This section identifies which of 11 crystals of space group P6_3/mmc has a transverse speed of sound of 3.6 km/s, within 0.1 km/s. We calculated candidates one by one with LDA in SIESTA.

We list below the volume per atom of each candidate. The values come from earlier calculations.

| candidate | volume per atom (Å³) |
|---|---|
| NaTaO2 | 10.447 |
| Si | 19.963 |
| LiTaO2 | 9.128 |
| NaAuSe | 21.499 |
| GaCuO2 | 10.618 |
| Sn | 34.293 |
| Na3P | 21.960 |
| Na3As | 23.419 |
| Ge | 22.683 |
| InCuO2 | 13.303 |
| Na3Sb | 27.384 |

Among crystals of space group P6_3/mmc, a larger volume per atom mostly goes with a lower transverse speed of sound, according to earlier results. This trend guided the search.

1. The first candidate is Na3P. Its transverse speed of sound is 3.1 km/s.
2. To raise the result, we chose NaAuSe, whose volume per atom is smaller (21.499 Å³). This gives 1.4 km/s.
3. NaAuSe does not follow the rule of thumb, since its result lies further from the target. The volume per atom is not the only factor. To raise the result, we chose LiTaO2, whose volume per atom is smaller (9.128 Å³). This gives 3.5 km/s.

This crystal meets the target of 3.6 km/s, and the search ends.